Target: an ionisation energy of 5.449 eV ± 0.008 eV for Zr2PtSnSe8 (single layer). Setting varied: strain along a shortest lattice vector under uniaxial stress. Method: PBE in CP2K. The structures had been relaxed with LDA before these calculations. Runs are available only at -1.6, -0.8, 0, +0.8 and +1.6 %.

The search starts at -0.8 %, where the value is 5.340 eV. Too low, but one run gives no direction. A second run at 0 % yields 5.393 eV. A straight line through the last two runs reaches the target at about +0.85 %. The nearest available setting, +0.8 %, gives 5.431 eV. Moving on in the same direction to +1.6 % gives 5.451 eV. This meets the target of 5.449 eV within the allowed deviation. No further runs are needed.

All runs are collected in the following table, in the order of calculation.

| strain (%) | ionisation energy (eV) |
|---|---|
| -0.8 | 5.340 |
| 0 | 5.393 |
| 0.8 | 5.431 |
| 1.6 | 5.451 |